### Which of the crystals that contain potassium meets the formation energy requirement

Among 14 crystals that contain potassium, we look for one whose formation energy equals −1.71 eV/atom within 0.10 eV/atom. VASP 6.6.1 calculates the formation energy at the r2SCAN level for one candidate at a time.

We already know the mean nearest-neighbour distance of each candidate from earlier calculations, listed here.

```
candidate	structure	mean nearest-neighbour distance (Å)
KHf2InO6	P4/mmm	2.1766
KScTi2O6	Pmm2	1.9533
KNbCdWO6	F-43m	2.1298
K3SiCl7	P4/mbm	2.6039
KScZr2O6	Pmm2	2.0985
CsKS2	P-62m	2.7226
K3NaIn4Te8	P422	3.0365
K3LaI6	Fm-3m	3.4420
KLaGeO4	P4/nmm	2.1107
KNaAl2Te4	I422	2.8514
K2HgSnTe2S2	Fmm2	2.7009
KLiZnTe2	I-4m2	2.9289
KNbO3	R3m	2.0667
Cs2K3NaTeO2	P-4m2	2.7170
```

Among crystals that contain potassium, those with a larger mean nearest-neighbour distance mostly have a higher formation energy, according to earlier results. We use this to choose the next candidate.

First, K2HgSnTe2S2 yields −0.65 eV/atom.

The result exceeds the target. We move to a smaller mean nearest-neighbour distance and take KNbCdWO6 (2.1298 Å), which yields −2.24 eV/atom.

The straight line through the two latest results hits the target near a mean nearest-neighbour distance of 2.3202 Å. KHf2InO6, at 2.1766 Å, is the nearest remaining choice and returns −2.80 eV/atom.

Contrary to the guiding rule, KHf2InO6 lands further from the target. The mean nearest-neighbour distance does not decide the outcome alone, and we go on. To raise the value, we pick a crystal with a larger mean nearest-neighbour distance, K3SiCl7 at 2.6039 Å. It gives −1.77 eV/atom.

That result matches the target within the tolerance, and this crystal is the one the search looks for.